Among 12 crystals of space group P3m1, we seek one whose shear modulus is 173 GPa within 1 GPa, calculating candidates one by one with PET-OMAD-S in UPET 0.3.1.

Previous calculations provide the volume per atom for all of the candidates. These values are given below.

| candidate | volume per atom (Å³) |
|---|---|
| Cd3TeSeS | 28.87 |
| InAg2Au | 18.15 |
| Ga3SbAsP | 23.61 |
| BeCd2Te2Se | 28.18 |
| Al3Ga5Sb3As5 | 24.94 |
| ZrHfWC3 | 11.56 |
| Si7Ge | 20.31 |
| MgZnBeTe3 | 27.64 |
| GaIn3Sb4 | 33.07 |
| In4B2Sb3P3 | 24.05 |
| Mg2ZnAsP | 18.88 |
| HgPb2TeS2 | 30.13 |

In earlier results for crystals of space group P3m1, the volumes per atom and shear moduli have mostly moved in opposite directions, a larger volume per atom usually meaning a lower shear modulus. The selection follows this pattern.

1. Starting with Al3Ga5Sb3As5, one obtains a shear modulus of 31 GPa.
2. The value lies below the target, and ZrHfWC3, whose volume per atom of 11.56 Å³ is smaller, is tried next. The result is 174 GPa.

The target of 173 GPa is matched to within the tolerance, and the search among the crystals stops here.